This search looks for the strain along the line at right angles to a shortest lattice vector under uniaxial stress at which the minimum direct gap of WS2 (single layer) equals 2.121 eV, with a tolerance of 0.006 eV. The calculations are done with GFN1-xTB in tblite 0.8.0. Calculations are available only at 0, +0.5, +1 and +2 %.

At 0 %, the starting point, the result is 2.159 eV. A value too high at the extreme setting leaves settings on one side only. Of these, +1 % comes next. Its result is 2.091 eV. A linear estimate from the last two results puts the target near +0.56 %. The closest setting available, +0.5 %, gives 2.124 eV. This is within the tolerance, and the search ends.

The following table summarises each run in turn, from first to last.

```
strain (%),minimum direct gap (eV)
0,2.159
1,2.091
0.5,2.124
```